### Finding the biaxial strain in the (100) plane that gives B3PN2 (Imm2) a target maximum zone-centre phonon frequency without LO shift

Which biaxial strain in the (100) plane gives B3PN2 (Imm2) a maximum zone-centre phonon frequency without LO shift of 980.91 cm⁻¹, within 4.00 cm⁻¹? We address this with GFN1-xTB calculations in tblite 0.8.0. Calculations are available only at 0, +1.2, +2.4 and +3.6 %.

Our first run uses +1.2 % and returns 950.86 cm⁻¹.

This value is too low. One run does not show the direction, so we try +3.6 %. It gives 906.86 cm⁻¹.

A linear estimate places the target near -0.4 %. The closest available setting is 0 %. The run gives 982.05 cm⁻¹.

This is within the tolerance, so no further run is needed.